TlPbI2Cl (P4/mmm): setting the volume per atom by way of the pressure

For TlPbI2Cl (P4/mmm), where does the volume per atom hit 37.9 Å³, to within 0.3 Å³, as we vary the pressure? We find out with PBEsol in GPAW 26.7.0. Keep in mind, though, that runs are possible at 0, 1.5, 3 and 4.5 GPa and nowhere in between.

Beginning at 0 GPa, the result is 42.5 Å³. The value so far is too high, and since pressure lowers the volume per atom, the next setting to try is 1.5 GPa, which gives 39.9 Å³.

Drawing a straight line through the last two points puts the target near 2.7 GPa, so we go to 3 GPa, the closest available setting, and get 38.0 Å³. That is within the tolerance of the target, so the search stops here.